## A search among crystals that contain indium for a prescribed formation energy

Which of 13 crystals that contain indium has a formation energy of -1.2827 eV/atom, within 0.0600 eV/atom? To answer this, the formation energy is calculated candidate by candidate at the PBE level using VASP 6.6.1. For each candidate, the mean nearest-neighbour distance is already available from earlier calculations and is reported below.

| candidate | structure | mean nearest-neighbour distance (Å) |
|---|---|---|
| Al8InPb3 | P-3m1 | 2.943 |
| GaInBiAs | Pmm2 | 2.660 |
| AlIn4Sb4As | Imm2 | 2.774 |
| InAg2AuO2 | P2_1/m | 2.119 |
| InSbAsP | Pmm2 | 2.673 |
| InCuAgPd | P3m1 | 2.741 |
| Sc3Ga2InN6 | C2 | 2.179 |
| Mg3In3Ge2 | Pm | 2.883 |
| Zr2ZnInPd | Cmmm | 2.736 |
| AlIn5Ni2 | P2/m | 2.760 |
| Ga3In2P5 | Imm2 | 2.417 |
| BaLaInO4 | I4mm | 2.234 |
| GaInO2 | P3m1 | 1.991 |

For crystals that contain indium, earlier data suggest that the formation energy is mostly higher where the mean nearest-neighbour distance is larger, which is used to direct the search. We begin with InAg2AuO2, for which the formation energy is -0.2018 eV/atom. Since the result lies above the target, the next candidate should have a smaller mean nearest-neighbour distance. The choice is GaInO2 (1.991 Å), giving -1.3064 eV/atom. The result agrees with -1.2827 eV/atom within the tolerance, so this crystal is the one sought.